Target: an effective electron mass of 0.42 mₑ (within 0.03 mₑ) among 12 crystals that contain oxygen. Candidates are calculated one at a time with PBE using VASP. The table lists the band gap of every candidate, taken from earlier calculations.

<table>
<tr><th>candidate</th><th>band gap (eV)</th></tr>
<tr><td>BeAlGaO4 (P2_1/m)</td><td>3.35</td></tr>
<tr><td>YBiTeO2 (I4mm)</td><td>0.76</td></tr>
<tr><td>Sr3ZrSn2O9 (P-3m1)</td><td>2.83</td></tr>
<tr><td>HfTi2Pb3O9 (P4mm)</td><td>1.77</td></tr>
<tr><td>BaCaMg2O4 (P4/mmm)</td><td>0.40</td></tr>
<tr><td>Al2Ga2SiO8 (Cm)</td><td>3.16</td></tr>
<tr><td>Al3GaO6 (R3)</td><td>4.53</td></tr>
<tr><td>NaLi7B4O10 (P1)</td><td>4.48</td></tr>
<tr><td>MgZn4SnO6 (Cm)</td><td>0.60</td></tr>
<tr><td>BaAl2SnO6 (R3)</td><td>1.77</td></tr>
<tr><td>Zr2HfSiO8 (I-42m)</td><td>4.02</td></tr>
<tr><td>CaCdC2O6 (R-3)</td><td>3.37</td></tr>
</table>

Among crystals that contain oxygen, a larger band gap has mostly gone with a larger effective electron mass in earlier results. The choice of the next candidate relies on this, within crystals that contain oxygen only.

NaLi7B4O10 comes first and gives 0.69 mₑ. Above target, so a smaller band gap is needed. CaCdC2O6, at 3.37 eV, gives 0.84 mₑ. With CaCdC2O6, the result moved the wrong way despite its band gap. Other factors play a part, and the search goes on. The next candidate, HfTi2Pb3O9, has a smaller band gap of 1.77 eV and gives 0.93 mₑ. HfTi2Pb3O9 goes against the expected trend and lands further from the target. The band gap alone does not decide, and the search goes on. The next candidate, MgZn4SnO6, has a smaller band gap of 0.60 eV and gives 0.40 mₑ. This crystal is the one sought, and the search ends after four runs.